# Which biaxial strain in the (001) plane gives ZrSn2Pb3O9 (Pmm2) the wanted density

At which biaxial strain in the (001) plane does the density of ZrSn2Pb3O9 (Pmm2) come to 8.68 g/cm³, within 0.01 g/cm³? This was answered with r2SCAN calculations in the unnamed code. Runs were possible only at -0.5, 0, +0.5 and +1 %.

A first calculation at 0 % returned 8.64 g/cm³.

It is known that stretching a crystal usually lowers its density. Because the current value was too low, -0.5 % was chosen next. It gave 8.68 g/cm³.

This was within the tolerance, and the search for 8.68 g/cm³ ended after two runs.